Runs with PBEsol in GPAW are used to determine the biaxial strain in its plane at which GaInSe2 (single layer) has a mean nearest-neighbour distance of 2.563 Å, within 0.001 Å. Runs can be carried out at 0, +0.75, +1.5 and +2.25 %, and nowhere in between.

Starting at 0 %, the result is 2.554 Å. At this stage the result is too low. It is known that stretching a crystal usually moves its atoms apart, so the search moved to +0.75 %, which gave 2.561 Å. The change was in the right direction but insufficient. At +2.25 %, further along, the result is 2.573 Å. The results at +0.75 % and +2.25 % bracket the target. A run at +1.5 %, which lies between them, gives 2.567 Å. The target of 2.563 Å falls between the results of two adjacent settings, +0.75 % and +1.5 %, and no available setting lies between these. Neither result is within the tolerance. The best available is +0.75 %, giving 2.561 Å, and a straight-line estimate places the target near +1.00 %.